PBEsol calculations in VASP are used to find the strain along [1-100] under uniaxial stress at which the volume per atom of CoAg (WC type) equals 13.74 Å³ to within 0.01 Å³. Runs are available at -3.6, -2.4, -1.2 and 0 % and at no other settings.

We begin at 0 % and obtain 13.79 Å³. The value obtained so far is too high. Since stretching a crystal usually gives it more volume, the next run uses -1.2 %, which gives 13.74 Å³. The result is close enough to the target of 13.74 Å³, and no further runs are needed.